# Selection of crystals of three elements by formation energy

The aim is to identify, among 10 crystals of three elements, a crystal whose formation energy is -1.12 eV/atom within 0.09 eV/atom. Calculations with r2SCAN+D3(BJ)-ATM in the unnamed plane-wave code are performed on one candidate at a time. For each candidate the volume per atom is known from prior calculations, as set out below.

| candidate | volume per atom (Å³) |
|---|---|
| InGeTe3 (P-31m) | 32.22 |
| LiAuO (I4/mmm) | 13.17 |
| Hg4TeSe3 (P3m1) | 30.64 |
| VPO4 (Cmcm) | 10.66 |
| WSi3O8 (Immm) | 8.66 |
| Cu2AgSn (P-6m2) | 17.51 |
| GaIn3Se4 (Cm) | 28.50 |
| TiIrO4 (Cmmm) | 10.55 |
| GeBiTe3 (P-31m) | 34.44 |
| Mg2SeS (P-4m2) | 24.12 |

For crystals of three elements, the volume per atom and the formation energy have been found to rise together in most cases, which informs the selection of the next candidate.

The first candidate is Cu2AgSn, and its formation energy comes out at 0.23 eV/atom. Since the value exceeds the target, the search turns to a crystal with a smaller volume per atom, namely WSi3O8 (8.66 Å³). The result is -2.50 eV/atom. According to a straight line through the two most recent results, the target corresponds to a volume per atom of about 13.13 Å³. The candidate closest to this value is LiAuO, with 13.17 Å³, and it produces -1.09 eV/atom. With this value the search is complete, as this crystal meets the requirement.